The question here is at which shear strain between [11-20] and [1-100] the band gap of Ca2HN (P-3m1) reaches 1.89 eV, within 0.01 eV. We answer it with r2SCAN calculations in VASP. We relaxed the structures with PBE first and then ran the calculations on them. Runs can only be done at the following settings: 0, +1.5, +3 and +4.5 %.

Starting at +4.5 %, we get 1.82 eV.

The first run already used the setting at one end of the range, and the result came out too low. That leaves only the settings on one side, so the next run uses +1.5 %, which gives 1.89 eV. This falls inside the tolerance, so the search is finished.